The question is which pressure brings the volume per atom of AuBr (I4_1/amd) to 27.08 Å³, within 0.40 Å³. Each run uses PBE in GPAW 26.7.0. Only the settings 0, 2, 4 and 6 GPa are available for runs.

The first run, at 0 GPa, gives 32.62 Å³. The current value is too high. As pressure lowers the volume per atom, the search steps to 2 GPa and obtains 28.16 Å³.

The step helped but fell short. A run further on, at 6 GPa, yields 24.54 Å³. The last two runs, joined by a straight line, point to about 3.2 GPa. 4 GPa is the closest available and gives 25.98 Å³. No setting meets the target of 27.08 Å³. It lies between the results of the neighbouring settings 2 GPa and 4 GPa, but neither is within tolerance. The closest is 2 GPa, at 28.16 Å³. A straight line between the two results reaches the target at about 3.0 GPa.